# Longitudinal speed of sound of GaCuO2 (R-3m) versus share of Ga replaced by Al: search for a target value

The longitudinal speed of sound of GaCuO2 (R-3m) should reach 7.55 km/s, within 0.06 km/s. The share of Ga replaced by Al needed for this is found by PBEsol calculations in VASP 6.6.1. The available settings are limited to 0, 33.3, 66.7 and 100 %.

The run at 0 % comes first and gives 6.30 km/s.

With the value of the first run too low at the extreme setting, the search can proceed in one direction only. It continues with 33.3 %, giving 6.67 km/s.

Continuing in the same direction, a run at 66.7 % gives 7.07 km/s.

The last step went the right way but not far enough, so 100 % is next. It gives 7.55 km/s.

The result meets the target of 7.55 km/s within tolerance, so the search stops here, after four runs.